## Searching crystals that contain rubidium for a target longitudinal speed of sound

Which of these 13 crystals that contain rubidium has a longitudinal speed of sound of 6.144 km/s, to within 0.200 km/s? We find out by calculating candidates one after another with SevenNet-l3i5 in SevenNet.

The mean nearest-neighbour distance for each candidate is already known from earlier calculations:

| candidate | mean nearest-neighbour distance (Å) |
|---|---|
| RbNiF3 (cubic perovskite) | 2.239 |
| RbIn6Ni4 (P-6m2) | 2.689 |
| RbSrFe4As4 (C2/m) | 2.518 |
| CsRbGa6 (Cm) | 2.876 |
| RbLiTa2O6 (P4/mmm) | 2.172 |
| RbO3 (I4/mcm) | 1.790 |
| RbLaSn2O6 (P4/mmm) | 2.219 |
| CsRbClF (P4mm) | 2.960 |
| RbKNb2O6 (P4/mmm) | 2.206 |
| RbAlSiO4 (P6_3) | 1.861 |
| CsRbHfCl6 (F-43m) | 2.751 |
| RbKZn2F6 (P4/mmm) | 2.243 |
| Rb2Hf2O5 (P4/mmm) | 2.239 |

Among crystals that contain rubidium, those with a larger mean nearest-neighbour distance mostly have a lower longitudinal speed of sound, judging by earlier results. That shapes which candidate we try. We start with RbKZn2F6. Its longitudinal speed of sound is 5.215 km/s. That is too low, so we move to a crystal with a smaller mean nearest-neighbour distance: RbLiTa2O6, at 2.172 Å. It gives 6.793 km/s. Linear estimate from the last two results: a mean nearest-neighbour distance of about 2.201 Å. Among the candidates left, RbKNb2O6 is closest (2.206 Å) and gives 7.921 km/s. The result for RbKNb2O6 goes the opposite way from what the rule of thumb suggests. Clearly more than mean nearest-neighbour distance is at play here. We keep going. Since the value is too high, we try RbNiF3, which has a larger mean nearest-neighbour distance of 2.239 Å. Result: 5.415 km/s. Since the value is too low, we try RbLaSn2O6, which has a smaller mean nearest-neighbour distance of 2.219 Å. Result: 6.231 km/s. This is the crystal we were looking for, so the search stops after five runs.